The question is at which biaxial strain in the (0001) plane the volume per atom of Cr2WMoN4 (P3m1) reaches 9.12 Å³, within 0.02 Å³. I answered it with PET-OMAD-S calculations in UPET 0.3.1. The only settings I can do runs at are 0, +0.8, +1.6 and +2.4 %.

I started at 0 % and got 8.93 Å³. So far the value is too low. We know that stretching a crystal usually gives it more volume, so the next setting I tried was +0.8 %. It gave 9.03 Å³. A straight line through the last two runs reaches the target at about +1.52 %. The nearest setting I can use is +1.6 %, which gives 9.13 Å³. That is within the tolerance, so I stopped there.

The table below lists all of these runs in the order I ran them.

```
strain (%),volume per atom (Å³)
0,8.93
0.8,9.03
1.6,9.13
```